# Tuning the shortest interatomic distance of C (diamond) through the biaxial strain in the plane normal to [111]

Using the unnamed code with r2SCAN, we search for the biaxial strain in the plane normal to [111] at which the shortest interatomic distance of C (diamond) equals 1.515 Å to within 0.002 Å. The settings open to us are limited to -2.5, -2.08, -1.25, -0.83, -0.42 and 0 %, so only these can be considered.

A first run at 0 % gives a value of 1.542 Å.

The result is too high. Physics helps with the next choice here: stretching a crystal usually moves its atoms apart. Following this, we move to −0.83 %, which gives 1.531 Å.

If we draw a straight line through the last two results, it meets the target near −2.04 %. We therefore run at −2.08 %, the closest available setting, and obtain 1.514 Å.

This value is close enough to the target, so the search is finished.

The table below lists all the runs described above, in the order in which they were carried out.

```
strain (%)  shortest distance (Å)
0                           1.542
−0.83                       1.531
−2.08                       1.514
```